For MnAl2Co (P4/mmm), the share of Al replaced by In is sought at which its maximum atomic spin moment comes to 1.96 μB, within 0.08 μB, by means of PBEsol calculations performed with FLEUR. The calculations start from crystal structures that had already been relaxed with PBE. Calculations are available only at 0, 25, 50, 75 and 100 %, so the answer can be given only in terms of these settings.

The search begins at 0 %, where the calculation yields 1.67 μB.

The opening run used a setting at the limit of the range, and its value turned out to be too low. This left only one side of the range open, so the search moved on to 50 %, where the value was 2.54 μB.

The last two runs, joined by a straight line, suggest that the target lies at about 17 %. The next run therefore uses 25 %, the nearest setting available, and gives 1.91 μB.

No further calculation is required, as this result already lies within the tolerance.

All of the calculations mentioned in this section are gathered in the following table, which preserves the order in which they were made.

| share replaced (%) | max. spin moment of an atom (μB) |
|---|---|
| 0 | 1.67 |
| 50 | 2.54 |
| 25 | 1.91 |